Among 13 crystals of space group Cmmm that contain tungsten, we want the one whose mean nearest-neighbour distance lies within 0.0300 Å of 2.7729 Å. We calculate the mean nearest-neighbour distance for one candidate at a time with PET-OMAD-S, using UPET.

For each candidate the mean atomic mass is known in advance. The values are as follows.

```
candidate,mean atomic mass (u)
TaW,182.39
W5Mo,169.19
WSiGe,94.85
TiW,115.85
W2MoO9,50.64
HfW3Si8,79.56
NbIrW2O8,65.07
Ta5W,181.43
NbWMo2,117.16
W3H8,50.87
TaAl4W,78.79
TiWO4,49.28
NbAl6W,54.83
```

In earlier results for crystals of space group Cmmm that contain tungsten, candidates with a higher mean atomic mass mostly showed a larger mean nearest-neighbour distance. That trend guides the selection here.

First up is NbAl6W, with a calculated mean nearest-neighbour distance of 2.6689 Å.

That is below the target, so the next candidate should have a higher mean atomic mass: NbIrW2O8, whose mean atomic mass is 65.07 u. It gives 1.9896 Å.

NbIrW2O8 went the wrong way, contrary to the rule of thumb. Clearly the mean atomic mass does not decide everything here, and we carry on. Since the value is too low, the next choice is W5Mo, whose mean atomic mass of 169.19 u is higher. It yields 2.7258 Å.

The last two results, joined by a straight line, indicate a mean atomic mass of about 175.85 u. The next candidate is therefore Ta5W, whose mean atomic mass of 181.43 u is closest, and the calculation gives 2.7821 Å.

That result is within the tolerance, so this crystal is the one sought.